For TaReMo2S8 (P2/m), the pressure giving a density of states near the Fermi level of 0.486 states/eV per atom within 0.004 states/eV per atom is located with r2SCAN+D3(BJ) calculations in GPAW 26.7.0. The accessible settings are limited to 0, 1.5, 3 and 4.5 GPa.

The first run, at 0 GPa, gives 0.568 states/eV per atom. The first run, at the limit of the available settings, gave too high a value. Only the settings on one side are left, and 3 GPa is tried next: 0.511 states/eV per atom. A linear estimate from the last two runs puts the target at about 4.3 GPa. The nearest setting available is 4.5 GPa, which gives 0.487 states/eV per atom. This lies within tolerance, so the search stops after three runs.

The runs described above are summarized in the following table, in order of execution.

```
pressure (GPa)  DOS within 0.4 eV of the Fermi level (states/eV per atom)
0                                                                   0.568
3                                                                   0.511
4.5                                                                 0.487
```